## Tuning the strain normal to the plane of Si4Ge7Sn3 (R3m) by varying the biaxial strain in the (0001) plane

The aim of this part was to find the biaxial strain in the (0001) plane at which the strain normal to the plane of Si4Ge7Sn3 (R3m) reached 0.378 %, within 0.080 %. To answer this, calculations were run with PET-MAD-S 1.6 in UPET. The only settings at which runs could be carried out were -1.6, -0.8, +0.8 and +1.6 %.

The first run, at +0.8 %, gave -0.394 %. At this point the value was too low. From physics, a crystal that is stretched in a plane usually gets thinner across it. Following this, -0.8 % was run next and gave 0.430 %. This was within the tolerance of the target, so the search ended. From an interpolation between the runs, exactly 0.378 % would be reached at about -0.699 %.